**Screening crystals that contain cadmium for a chosen minimum direct gap**

Task: find which of 9 crystals that contain cadmium had a minimum direct gap of 3.664 eV, within 0.100 eV. The minimum direct gap was calculated with PBE+D4 in CP2K 2026.2, one candidate at a time. Earlier calculations had given the formation energy for every candidate. These values are listed below.

| candidate | formation energy (eV/atom) |
|---|---|
| Cd3HgTe4 (Pm) | -0.29 |
| CaCdBr4 (P2/m) | -1.70 |
| CdS5 (Pmn2_1) | -0.10 |
| Cd3HgSe4 (Pm) | -0.44 |
| CaCdCl4 (P2/m) | -1.87 |
| MgZn2CdO4 (Amm2) | -1.59 |
| Zn2CdSe2S (I-4m2) | -0.71 |
| CaCdI4 (P2/m) | -1.46 |
| MgZn3CdTe5 (R3m) | -0.46 |

Earlier results for crystals that contain cadmium showed that those with a higher formation energy mostly had a smaller minimum direct gap. This guided the choice of candidates.

The first crystal calculated was Zn2CdSe2S, with a result of 1.049 eV. The last result was below the target. Next was CaCdBr4, chosen for its lower formation energy of -1.70 eV/atom, and it gave 2.988 eV. To bring the value up toward the target, a lower formation energy was tried: CaCdCl4, at -1.87 eV/atom, which gave 3.724 eV. Its result lay within the tolerance, so this was the crystal looked for. The search ended after three runs.